**Candidates among crystals of three elements for a wanted volume per atom**

The target was a volume per atom of 15.878 Å³, within 0.300 Å³. The candidates were 10 crystals of three elements. I calculated one at a time, with PET-OMat-S in UPET 0.3.1. The mean atomic mass is already known for every candidate. Here it is:

```
candidate     structure  mean atomic mass (u)
AlWAs              I4mm                 95.25
TaIrGe     half-Heusler                148.60
GaNi6Bi            Pmm2                 78.86
Ta2VC3             C2/m                 74.81
TaAl2Pt          Pmc2_1                107.50
Ti3VSi8              Cm                 34.94
CdHg4Te5          I-4m2                155.28
TaNb3N4              C2                 64.46
TaVN2              Imm2                 64.98
Sc5B2N7             R3m                 24.60
```

I chose by mean atomic mass. In earlier results for crystals of three elements, crystals with a higher mean atomic mass mostly have a larger volume per atom. AlWAs came first, with a result of 15.322 Å³. The value was too low, so the next candidate needed a higher mean atomic mass. TaAl2Pt has 107.50 u. Its result was 16.074 Å³. This one fits, so I stopped here.